**Target effective electron mass: a search through crystals of space group P4/mmm**

Target: an effective electron mass of 0.11 mₑ, within 0.01 mₑ. Candidates: 8 crystals of space group P4/mmm. Each is calculated in turn with PBEsol in Elk. For each candidate, the band gap was calculated earlier. The table below collects these values.

| candidate | band gap (eV) |
|---|---|
| Tl2IBr | 1.48 |
| BaHfSO2 | 2.03 |
| NaAgBr2 | 0.80 |
| HfPbSO2 | 1.34 |
| Cs2IBr | 4.00 |
| CaHfSO2 | 2.12 |
| K2IBr | 4.01 |
| ScInN2 | 0.58 |

Earlier results for crystals of space group P4/mmm show a trend. Those with a larger band gap mostly have a larger effective electron mass. This guides the choice of candidates.

1. NaAgBr2 is calculated first. It gives 0.22 mₑ.
2. The last result is too high. A crystal with a smaller band gap is next. This is ScInN2, with a band gap of 0.58 eV. It gives 0.11 mₑ.

This is the crystal looked for. The search concludes.